Matching a required density within crystals of three elements

Goal: among 11 crystals of three elements, find one with a density of 11.9 g/cm³ within 0.3 g/cm³. The density is computed with CHGNet 0.3.0 in the chgnet package for one candidate after another. The mean atomic mass of each candidate is known in advance, as listed here.

| candidate | mean atomic mass (u) |
|---|---|
| InAlN2 (Pmn2_1) | 42.45 |
| Be2PtRu (P4/mmm) | 78.54 |
| Al2GaN3 (P3m1) | 27.62 |
| B2AsP (P-4m2) | 31.88 |
| NbIr6W (P-6m2) | 178.76 |
| MgZnS2 (P3m1) | 38.45 |
| Si3Ge4Sn (Amm2) | 61.69 |
| CaTiO3 (P4mm) | 27.19 |
| CoNi3Si8 (C2/m) | 38.31 |
| TaO2F (P4/mmm) | 57.99 |
| TaSiC2 (Pm) | 58.26 |

I picked the candidate using earlier results for crystals of three elements, where the density is mostly higher when the mean atomic mass is higher. For MgZnS2, the first candidate, I get 2.9 g/cm³. That is too low, so the next candidate should have a higher mean atomic mass. I chose Be2PtRu, whose mean atomic mass is 78.54 u. It gives 11.7 g/cm³. That matches the target of 11.9 g/cm³, and the search ends after two runs.